An ionisation energy of 6.179 eV, within 0.040 eV, is the target of this search among 12 films with (11-20) faces. For each candidate, the ionisation energy is obtained from a separate r2SCAN calculation in VASP 6.6.1. Values of band gap from earlier calculations are given for each candidate in the following table.

```
candidate           crystal structure    film  band gap (eV)
AlSb(11-20)                  wurtzite   4.4 Å          1.770
AlAs(11-20)                  wurtzite  10.0 Å          1.982
InP(11-20)                   wurtzite   6.2 Å          1.562
GaHgSbTe(11-20)                   R3m   4.4 Å          1.401
Be4CdSe2S3(11-20)                 R3m   3.6 Å          3.620
Al4SbAs2P(11-20)                 P3m1   4.1 Å          2.144
Al3AsPN(11-20)                   P3m1   7.3 Å          1.725
Cd4Te2SeS(11-20)                  R3m   4.4 Å          2.367
MgBeHgS3(11-20)                  P3m1   3.9 Å          2.859
Ge3Sn2Te4Se(11-20)                R3m   6.4 Å          0.738
Ga5Sb2As2P(11-20)                 R3m   4.1 Å          1.585
AlGa3InP5(11-20)                  R3m   5.9 Å          0.803
```

The choice of candidates is guided by earlier results for films with (11-20) faces, in which a larger band gap mostly goes with a higher ionisation energy.

1. For AlGa3InP5(11-20), the first candidate, the calculated ionisation energy is 5.675 eV.
2. A larger band gap is sought in the next candidate because the last result lies below the target. This leads to Al3AsPN(11-20), with 1.725 eV, which gives 5.514 eV.
3. The result for Al3AsPN(11-20) moved away from the target, contrary to the rule of thumb, which shows that the band gap is not the only factor. The search is continued. A larger band gap is sought in the next candidate because the last result lies below the target. This leads to MgBeHgS3(11-20), with 2.859 eV, which gives 6.169 eV.

This crystal is therefore accepted as the one looked for, and the search is concluded.